Calculations with WC in SIESTA are used to identify which of 10 sheets that contain sulfur reaches a minimum direct gap of 1.43 eV, within 0.03 eV, by taking the candidates one at a time.

From earlier calculations, we know the mean nearest-neighbour distance of each candidate. The values are collected in the table below.

| candidate | mean nearest-neighbour distance (Å) |
|---|---|
| TiSn3S8 | 2.531 |
| NbReWS6 | 2.406 |
| BiSbS3 | 2.755 |
| In4TeSeS2 | 2.601 |
| Bi4Te3Se2S | 2.981 |
| HfSeS | 2.576 |
| ZrHfSe2S2 | 2.585 |
| Mo2Se3S | 2.470 |
| MoSeS | 2.455 |
| Pt2SnS6 | 2.419 |

Since earlier results for sheets that contain sulfur show that a larger mean nearest-neighbour distance mostly goes with a smaller minimum direct gap, the mean nearest-neighbour distance of each candidate serves as a guide in choosing which one to try. We start with Bi4Te3Se2S, for which the calculation gives 1.22 eV. Since the value lies below the target, we turn to a crystal with a smaller mean nearest-neighbour distance, namely BiSbS3 with 2.755 Å, and obtain 1.20 eV. With BiSbS3, the value moved away from the target rather than toward it. This shows that the mean nearest-neighbour distance is not the only factor, and the search goes on. Because the last value is too low, the next candidate should have a smaller mean nearest-neighbour distance. ZrHfSe2S2, at 2.585 Å, is chosen and yields 0.53 eV. The calculation for ZrHfSe2S2 goes against the rule of thumb, since the result moved away from the target. Other factors besides the mean nearest-neighbour distance matter, but we continue the search. Because the last value is too low, the next candidate should have a smaller mean nearest-neighbour distance. NbReWS6, at 2.406 Å, is chosen and yields 1.42 eV. Because this result meets the target of 1.43 eV within the tolerance, this crystal is the one the search was after.